Among 9 sheets that contain cadmium, a crystal is sought whose ionisation energy lies within 0.070 eV of 8.074 eV. The ionisation energy is obtained candidate by candidate from LDA calculations in CP2K.

The table below records the band gap of the candidates, taken from earlier calculations.

```json
[
  {"candidate": "CdI2", "form": "2 layers", "band gap (eV)": 2.255},
  {"candidate": "ZnCdBr4", "form": "single layer", "band gap (eV)": 3.404},
  {"candidate": "CdCl2", "form": "2 layers", "band gap (eV)": 3.552},
  {"candidate": "CdMoSeO6", "form": "single layer", "band gap (eV)": 3.119},
  {"candidate": "MgCdCl4", "form": "2 layers", "band gap (eV)": 3.995},
  {"candidate": "ZnCdBr2Cl2", "form": "single layer", "band gap (eV)": 3.505},
  {"candidate": "CdBr2", "form": "parallel, Br over Cd", "band gap (eV)": 2.961},
  {"candidate": "CdBiClO2", "form": "single layer", "band gap (eV)": 3.097},
  {"candidate": "CdF2", "form": "single layer", "band gap (eV)": 3.675}
]
```

For sheets that contain cadmium, a larger band gap has mostly been accompanied by a higher ionisation energy in earlier results. This relation is used to direct the search.

The search started from ZnCdBr4, for which the calculated ionisation energy is 7.264 eV. The last result is too low, so a crystal with a larger band gap was taken next: CdF2, with a band gap of 3.675 eV. It gave 9.018 eV. From a linear estimate through the last two points, a band gap of about 3.529 eV is expected to meet the target. CdCl2, with 3.552 eV, lies closest, and it gave 8.114 eV. This crystal meets the requirement, and the search is accordingly closed.